### Biaxial strain in the (001) plane needed to reach a target density in TiTa2PbSe8 (Cm)

Using PBEsol in GPAW, we determine at which biaxial strain in the (001) plane the density of TiTa2PbSe8 (Cm) comes to 6.354 g/cm³, within 0.010 g/cm³. For this question, results exist at 0, +0.8, +1.6 and +2.4 % only.

The search starts at 0 %, and the value there is 6.515 g/cm³.

Because stretching a crystal usually lowers its density, a result that is too high tells us which side to search on. The next run uses +1.6 % and gives 6.393 g/cm³.

The last two results, joined by a straight line, reach the target at about +2.11 %. Taking the nearest available setting, +2.4 %, gives 6.331 g/cm³.

The search ends without a match. Settings +1.6 % and +2.4 % sit next to each other and their results enclose 6.354 g/cm³, yet both fall outside the tolerance. The best available choice is +2.4 %, giving 6.331 g/cm³, and a straight line between the two results would reach the target near +2.10 %.